Biaxial strain in the (001) plane as a route to a target minimum direct gap in SiGeN2O (P2_1)

At which biaxial strain in the (001) plane does the minimum direct gap of SiGeN2O (P2_1) reach 3.459 eV, within 0.030 eV? Calculations with PBEsol in Quantum ESPRESSO answer this. Runs could be performed at -2.4, -1.2, 0, +1.2 and +2.4 % and at no other settings.

Starting at 0 %, the value obtained is 3.812 eV.

With the result too high and no direction yet known, a second run is made at −2.4 %, giving 4.070 eV.

Drawing a straight line through the last two results puts the target near +3.3 %, so the next run is at +2.4 %, the closest setting available. It gives 3.443 eV.

The result falls within the tolerance, which concluded the search.

The runs described above are collected in the table below, in the order in which they were carried out.

```
strain (%)	minimum direct gap (eV)
0	3.812
-2.4	4.070
2.4	3.443
```